Using MACE 0.3.16 with MACE-MPA-0, we search for the biaxial strain in the (0001) plane that gives In3Te2S (P-3m1) an in-plane stress of 0.700 GPa, accepting any result within 0.090 GPa of this value. Within the present set of calculations, the setting can take only the values -1.5, -0.75, +0.75 and +1.5 %, and values in between are not accessible.

The search opens with a run at -0.75 %, which gives -0.431 GPa. As the current result is too low and more stretching needs more tensile stress, the search continues on the side this indicates, with +1.5 %. That run gives 0.869 GPa. Since the results at -0.75 % and +1.5 % bracket the target, we continue at +0.75 %, which lies between them, and obtain 0.441 GPa. No setting reaches the target of 0.700 GPa within the tolerance. The results for the neighbouring settings +0.75 % and +1.5 % lie on either side of it, and +1.5 %, with 0.869 GPa, is the closer one. A straight line through both results crosses the target at approximately +1.20 %.